# Searching crystals that contain zirconium for a crystal with a chosen maximum zone-centre phonon frequency without LO shift

The task is to pick out, among 11 crystals that contain zirconium, one with a maximum zone-centre phonon frequency without LO shift of 166.20 cm⁻¹, within 20.00 cm⁻¹. Each candidate is calculated in turn with r2SCAN in VASP.

Previous calculations supply the starting point here, namely the bulk modulus of each candidate:

<table>
<tr><th>candidate</th><th>structure</th><th>bulk modulus (GPa)</th></tr>
<tr><td>ZrHfN2</td><td>P4/mmm</td><td>277</td></tr>
<tr><td>ZrB2</td><td>P6/mmm</td><td>243</td></tr>
<tr><td>ZrCo2</td><td>cubic Laves</td><td>201</td></tr>
<tr><td>ZrO2</td><td>P4_2/nmc</td><td>193</td></tr>
<tr><td>ZrTaCN</td><td>P4/mmm</td><td>296</td></tr>
<tr><td>ZrPtGe</td><td>half-Heusler</td><td>158</td></tr>
<tr><td>ZrCoAs</td><td>half-Heusler</td><td>164</td></tr>
<tr><td>ZrRu</td><td>CsCl type</td><td>193</td></tr>
<tr><td>LuZrHf2</td><td>Pmm2</td><td>89</td></tr>
<tr><td>ZrSe</td><td>WC type</td><td>126</td></tr>
<tr><td>ZrRh</td><td>CsCl type</td><td>175</td></tr>
</table>

The choice is guided by a trend seen in earlier results for crystals that contain zirconium: those with a higher bulk modulus mostly have a higher maximum zone-centre phonon frequency without LO shift as well.

1. The calculation begins with ZrRu and returns 189.34 cm⁻¹.
2. The value lies above the target. A lower bulk modulus is needed, and ZrRh, with 175 GPa, gives 159.64 cm⁻¹.

That falls inside the tolerance, so this is the crystal the search set out to find.